# Adjustment of biaxial strain in the (0001) plane to reach a chosen volume per atom for In2Se3 (R-3m)

For In2Se3 (R-3m), the biaxial strain in the (0001) plane is sought at which the volume per atom comes to 25.3 Å³, with a tolerance of 0.1 Å³. Each run uses PBE+D3(BJ) as implemented in VASP 6.6.1. The available runs are restricted to the settings -1.5, 0, +1.5 and +3 %.

Starting at 0 %, the calculation returns 25.0 Å³. As the current value is too low and stretching a crystal usually gives it more volume, the search moves to +1.5 %. The result there is 25.3 Å³. The value is within the tolerance of the target, so the search stops here, after two runs in total.